The search covers 13 crystals that contain oxygen, with a target band gap of 3.22 eV and a tolerance of 0.20 eV. Calculations are made with PBE+D3(BJ) in ABINIT, one candidate at a time. For each candidate, the known mean atomic mass is given in the following table.

| candidate | structure | mean atomic mass (u) |
|---|---|---|
| AuBiO2 | P4mm | 109 |
| BiClO | P4/nmm | 87 |
| Al2CO | Ima2 | 20 |
| MgO | rock salt | 20 |
| Li2TeO3 | C2/c | 32 |
| SiO2 | fluorite | 20 |
| ZnSnO2 | P4mm | 54 |
| AlHO2 | Pnnm | 15 |
| SiCO4 | Cmmm | 17 |
| CuSnO2 | P4mm | 54 |
| SnO2 | P6_3mc | 50 |
| ZnSn3O4 | I4mm | 61 |
| TeSeO6 | C2 | 38 |

Earlier results for crystals that contain oxygen show that those with a higher mean atomic mass mostly have a smaller band gap. This is used to guide the choice of candidates. A band gap of 1.31 eV is obtained for ZnSn3O4, the first candidate. Since the value is too low, Li2TeO3 is calculated next for its lower mean atomic mass of 32 u. The result is 3.16 eV. The crystal sought is thus identified after two runs.